The aim of this series is to determine at which shear strain between [1-100] and [11-20] the maximum zone-centre phonon frequency without LO shift of ThZn2 (P6/mmm) reaches 180.5 cm⁻¹, within 0.5 cm⁻¹. Calculations with PET-MAD-S 1.6 in UPET 0.3.1 are used to answer this. The available settings are limited to 0, +1.2, +2.4 and +3.6 %, and calculations at intermediate values are not possible.

The initial run was made at 0 % and produced 171.1 cm⁻¹. The starting setting was the most extreme one available. Its value fell short of the target. Settings on the far side do not exist, so the search moved the other way. With +2.4 %, the value is 177.2 cm⁻¹. A straight line through the last two runs reaches the target at about +3.7 %. The nearest available setting is +3.6 %, which gave 180.2 cm⁻¹. This value agrees with the target of 180.5 cm⁻¹ within the tolerance, and the search ends here.